### A wanted volume per atom for Sc2Al2InN5 (R-3m): finding the right biaxial strain in the (11-20) plane

A value of the biaxial strain in the (11-20) plane is looked for at which the volume per atom of Sc2Al2InN5 (R-3m) lies within 0.030 Å³ of 10.072 Å³. The calculations are done in VASP with PBE. For this question, the settings at which runs can be carried out are -3.6, -2.4, -1.2 and 0 %, and no others.

The first run is made at 0 %, and a value of 10.597 Å³ is obtained.

A value that is too high has been obtained. As stretching a crystal usually gives it more volume, the next run is made at -1.2 %. This run yields 10.411 Å³.

From the last two runs, a straight line gives about -3.4 % for the target. The closest available setting, -3.6 %, is chosen, and 10.055 Å³ is found.

The result is close enough to the target, 10.072 Å³, and no further runs are needed. In total, three runs were made.